Runs with PBE in VASP 6.6.1 were used to locate the biaxial strain in the (001) plane at which the density of Cd2Co3Cu3N2 (P-4m2) equals 8.41 g/cm³ to within 0.01 g/cm³. Runs are restricted to the following settings: 0, +0.8, +1.6 and +2.4 %.

I started at +1.6 %, which gives 8.49 g/cm³. So far the value is too high. The next setting follows from the fact that stretching a crystal usually lowers its density, which points to +2.4 %. Its result is 8.41 g/cm³. The value is acceptably close to 8.41 g/cm³, so no further runs are needed.